The task here is to find the pressure that brings the lattice parameter c of CO2 (Cmce) to 6.2990 Å, with a tolerance of 0.0090 Å. The answer comes from calculations with rVV10 using the unnamed plane-wave code. Calculations are available only at the following settings: 0, 0.5, 1 and 2 GPa.

At 1 GPa, the first calculation gives 6.3746 Å. The value so far is too high. Since pressure usually shortens the lattice parameters, the next setting should lie on the side this indicates, so we try 2 GPa. It gives 6.3013 Å. The result lies within the tolerance, so no further runs are needed.